## Search over biaxial strain in the (001) plane for a chosen volume per atom of ZnHgPb6Se8 (P2/m)

Runs with PBE in VASP 6.6.1 are used to find the biaxial strain in the (001) plane at which ZnHgPb6Se8 (P2/m) reaches a volume per atom of 28.546 Å³. A deviation of up to 0.100 Å³ is accepted. Calculations are available only at -2.4, -1.2, 0, +1.2 and +2.4 %.

The search starts at 0 %. The result is 29.492 Å³. A result that is too high calls for a change of setting. The change is chosen because stretching a crystal usually gives it more volume. -2.4 % is taken next. It yields 28.505 Å³. The result matches the target of 28.546 Å³ within the tolerance. No further run is needed. The runs interpolate to about -2.30 % for a value of exactly 28.546 Å³.